This workflow searches for the share of Si replaced by Ge that brings the lattice parameter a of Si (diamond) to 5.5357 Å (tolerance 0.0100 Å). Each run is a Tersoff calculation in LAMMPS 22 Jul 2025. Runs are possible at 0, 25, 50, 75 and 100 % and at no other setting.

The search begins with a run at 25 %. The result is 5.4862 Å. Since the value is too low and one run gives no sense of direction, 75 % is tried next. The result is 5.5986 Å. Drawing a straight line through the two most recent points suggests about 47 %. The closest setting that can be used is 50 %, yielding 5.5416 Å. With this value inside the tolerance, the workflow finishes.